## FeCoB2 (Pmn2_1): adjusting thickness of a film with (100) faces to reach a given maximum atomic spin moment

We looked for the thickness of a film with (100) faces that brings the maximum atomic spin moment of FeCoB2 (Pmn2_1) to 1.825 μB (tolerance 0.010 μB), calculating with PBEsol in VASP. We can carry out calculations at 4.5, 6, 7.5 and 9 Å, and at no other settings.

The run at 7.5 Å comes out at 1.952 μB.

The value is above the target. With only one point the direction is unclear, so a second run at 9 Å was made, giving 1.994 μB.

That step went the wrong way, so we tried 4.5 Å, on the other side, which gives 1.757 μB.

Since 4.5 Å and 7.5 Å bracket the target, the next run is at 6 Å, which gives 1.821 μB.

That falls within the tolerance, which ends the search after four runs.

For reference, the table below gives every run in the order it was made.

```
thickness (Å),max. spin moment of an atom (μB)
7.5,1.952
9,1.994
4.5,1.757
6,1.821
```